Target: a maximum zone-centre phonon frequency without LO shift of 711.6 cm⁻¹, within 20.0 cm⁻¹, among 11 crystals that contain gallium. Each candidate is calculated in turn with PET-OMAD-S+D3(BJ) in UPET.

The candidates and their bulk modulus, taken from earlier calculations:

```
candidate   structure  bulk modulus (GPa)
Sc2Al3GaN6       P3m1              232.82
Ga2In3AsP4       Imm2               71.84
GaInBN3            Cm              201.94
GaInSb2         P-4m2               50.39
YSc5GaN7           Cm              197.03
Al2Ga5InS8       P3m1               41.50
GaBiSeO6         P312              153.45
Sc2AlGa2N5        R3m              229.18
Ga5SbAs4           Cm               65.36
AlGaInN3         P3m1              170.48
YScGa2N4         R-3m              205.55
```

Among crystals that contain gallium, a higher bulk modulus has mostly gone with a higher maximum zone-centre phonon frequency without LO shift in earlier results. The choice is guided by this.

The search starts with Ga2In3AsP4, for which a maximum zone-centre phonon frequency without LO shift of 351.6 cm⁻¹ is obtained. The result is too low, so a crystal with a higher bulk modulus is taken next: GaInBN3, with 201.94 GPa. It gives 936.0 cm⁻¹. Linear estimate: a bulk modulus of about 151.98 GPa. Nearest remaining candidate: GaBiSeO6, at 153.45 GPa. Result: 694.5 cm⁻¹. This crystal matches the target, so the search is stopped. Total: three runs.